We want the density of states near the Fermi level of MnCdSeS (R3m) to come to 0.156 states/eV per atom, give or take 0.005 states/eV per atom, by changing the biaxial strain in the (0001) plane. Each run is a calculation with PBEsol in the unnamed code. Only the following settings are available for runs: -2, -1, 0, +1 and +2 %.

We begin at 0 % and obtain 0.180 states/eV per atom.

We are above the target and do not yet know in which direction the value falls, so a second run is made at -1 %. It yields 0.210 states/eV per atom.

Drawing a straight line through the last two results, we expect the target near +0.8 %. We run at +1 %, the closest setting available, and obtain 0.157 states/eV per atom.

We have reached the target of 0.156 states/eV per atom within the tolerance, which ends the search.